There are 9 crystals of 5 elements to choose from. We look for one with a mean nearest-neighbour distance of 2.163 Å, within 0.020 Å. The mean nearest-neighbour distance is calculated with PBEsol in VASP, one candidate at a time.

Each candidate comes with a known mean atomic mass. Here are the values.

```
candidate      structure  mean atomic mass (u)
Ga2In2Sb2AsP          Cm                    90
Sr4Ta2AlGaO12       P4/m                    50
TaNbIr4Mo2Si4         Pm                   112
Li3AlGa2SO5           P1                    25
Cs6YSc2As3Se3      P-62m                    96
ZnCuAgSnSe4           P1                    84
Zn3Cd3Te4SeS          P1                    96
Ba2Sr2RhIrO8        Amm2                    62
MgZnCd2Te2Se2         P1                    91
```

Earlier results for crystals of 5 elements show a trend. Those with a higher mean atomic mass mostly have a larger mean nearest-neighbour distance. We use this to choose the next candidate.

1. We start with ZnCuAgSnSe4. The result is 2.450 Å.
2. Too high. We move to a lower mean atomic mass and choose Ba2Sr2RhIrO8 (62 u). The result is 2.157 Å.

This crystal meets the tolerance. The search ends after two runs.